Finding the share of Si replaced by Sn that gives Si3GeO8 (Pmmm) the wanted density

Using PBE in VASP 6.6.1, I vary the share of Si replaced by Sn until the density of Si3GeO8 (Pmmm) is 4.68 g/cm³ to within 0.09 g/cm³. The settings open to me are 0, 33.3, 66.7 and 100 %, and nothing else.

Starting at 33.3 %, I get 5.38 g/cm³.

That is too high, and one run does not tell me which way to go, so I made a second run at 66.7 %. It gives 6.03 g/cm³.

Further from the target than before. On the other side, 0 % gives 4.66 g/cm³.

Good enough: the result is within tolerance, and I made three runs in total.